# Screening crystals that contain magnesium for a given volume per atom

Which of 10 crystals that contain magnesium has a volume per atom of 11.595 Å³, within 0.700 Å³? The volume per atom is calculated with MACE-MPA-0 in MACE 0.3.16, one candidate at a time. The table gives the mean atomic mass of every candidate, already known before the search.

| candidate | mean atomic mass (u) |
|---|---|
| MgTe2 (Pa-3) | 93.2 |
| MgCdSn8Se10 (P3m1) | 93.8 |
| MgZnGe2O4 (Cmmm) | 37.4 |
| MgRuO3 (R-3) | 34.7 |
| MgZn3S4 (Cm) | 43.6 |
| Ba2MgO3 (P-3m1) | 57.8 |
| MgFeCo2 (P4/mmm) | 49.5 |
| MgCdS2 (R3m) | 50.2 |
| Mg3Zn2CuO6 (Cm) | 30.3 |
| Mg4HfSnO8 (P2/m) | 37.3 |

Within crystals that contain magnesium, earlier results suggest that a higher mean atomic mass mostly means a larger volume per atom. Candidates picked with that in mind. Run 1: Ba2MgO3, with a volume per atom of 17.500 Å³. Too high, so next a crystal with a lower mean atomic mass: MgZn3S4 (mean atomic mass 43.6 u), which gives 20.970 Å³. The result for MgZn3S4 runs counter to the rule and away from the target, which shows the mean atomic mass is not all that matters. The search goes on. Since the last result is too high, tried Mg3Zn2CuO6 (a lower mean atomic mass, 30.3 u) and got 12.259 Å³. Search finished with Mg3Zn2CuO6, at 12.259 Å³, after three runs.